# The volume per atom of crystals of space group P-1 and a search for a set value

There are 11 crystals of space group P-1 to choose from. We want one with a volume per atom of 32.12 Å³, give or take 0.80 Å³. We calculate one candidate at a time with PBE in the unnamed plane-wave code. The table below gives the known mean atomic mass of every candidate.

| candidate | mean atomic mass (u) |
|---|---|
| Sn | 118.71 |
| BeTeS4 | 44.14 |
| YAuC2N2 | 56.32 |
| Se | 78.97 |
| Os | 190.23 |
| Be2H | 6.34 |
| H6C3NO | 6.55 |
| CuSb5 | 112.06 |
| Si4P | 28.66 |
| NaLaMnMoO6 | 40.88 |
| AuBi5 | 206.98 |

Among crystals of space group P-1, a higher mean atomic mass mostly goes with a larger volume per atom. This is known from earlier results. It guided my choice. The first candidate is NaLaMnMoO6. Its volume per atom comes out as 12.17 Å³. That value is too low. We move to a higher mean atomic mass and take Os, whose mean atomic mass is 190.23 u. The result is 14.31 Å³. The value is too low, so the next crystal needs a higher mean atomic mass. We try AuBi5 (206.98 u) and get 32.21 Å³. That matches the target of 32.12 Å³ within the tolerance. The search ends with this crystal.